### Finding the biaxial strain in the (0001) plane that gives Mo2TeSe3 (P3m1) a target effective hole mass

The aim is to find the biaxial strain in the (0001) plane that brings the effective hole mass of Mo2TeSe3 (P3m1) to 1.323 mₑ, within 0.020 mₑ. Each run is an r2SCAN calculation in GPAW 26.7.0. Structural relaxation was done beforehand, with PBE+D3(BJ). For reference, the available settings are -1.5, -0.75, 0, +0.75 and +1.5 %, and no others.

At 0 %, the first calculation yields 1.072 mₑ.

The first value falls short of the target. A second run at −0.75 % shows the direction of change and gives 1.176 mₑ.

A linear estimate based on the two most recent runs points to about −1.81 %. Running at the nearest setting, −1.5 %, gives 1.315 mₑ.

This lies within the tolerance, so the search ends after three runs.